Goal: find the biaxial strain in the (11-20) plane that brings the product of resistivity and mean free path of Zn (hcp) to 8.917 ×10⁻¹⁶ Ω m² within 0.020 ×10⁻¹⁶ Ω m², using PBEsol calculations in Quantum ESPRESSO. Runs are available only at 0, +1.5, +3 and +4.5 %.

A first calculation at 0 % yields 9.071 ×10⁻¹⁶ Ω m². The first run was at the end of the setting range, and its value was too high. With only one direction left, I moved to +3 %, which gave 8.919 ×10⁻¹⁶ Ω m². That meets the target within tolerance. I ended the search after two runs.